**Finding a crystal with a chosen ionisation energy among films that contain rubidium**

The search looks among 14 films that contain rubidium for one with an ionisation energy of 1.7 eV, to within 0.1 eV. Candidates are calculated one after the other with PBE in VASP 6.6.1. Earlier calculations give the band gap of each candidate, as listed below.

| candidate | crystal structure | film | band gap (eV) |
|---|---|---|---|
| RbLaO2(11-20) | R-3m | 7.5 Å | 2.07 |
| RbKAu2(110) | Heusler | 11.6 Å | 0.72 |
| CsRbF2(11-20) | R-3m | 4.2 Å | 4.43 |
| Rb2BrCl(110) | P4/mmm | 11.6 Å | 3.85 |
| RbBr(110) | rock salt | 7.4 Å | 3.47 |
| Rb2O(10-11) | R-3m | 10.9 Å | 0.31 |
| RbBiO2(001) | C2/c | 5.0 Å | 2.38 |
| CsRbPtCl6(110) | F-43m | 11.0 Å | 1.91 |
| CsRbSnBr6(110) | F-43m | 3.9 Å | 1.97 |
| Rb5H4Cl(001) | I4/mmm | 9.3 Å | 2.63 |
| CsRb2I3(110) | – | 10 Å, Rb at the surface | 2.99 |
| RbAlF4(100) | P4/mbm | 10.4 Å | 5.96 |
| RbKIBr(110) | P4/mmm | 3.5 Å | 3.91 |
| CsRbLu2Se4(010) | C2/m | 8.4 Å | 2.12 |

The choice is guided by a trend seen in earlier results for films that contain rubidium: those with a larger band gap mostly show a higher ionisation energy. The search starts with RbLaO2(11-20), whose ionisation energy comes out as 3.2 eV. Since the value is too high, the search turns to a smaller band gap, choosing RbKAu2(110) (0.72 eV). It gives 3.4 eV. This step, to RbKAu2(110), went against the rule of thumb and away from the target. The band gap is therefore not everything, and the search continues. To bring the value down, a crystal with a smaller band gap is chosen: Rb2O(10-11), at 0.31 eV. It gives 1.8 eV. This crystal is the one that was looked for, so the search ends after three runs.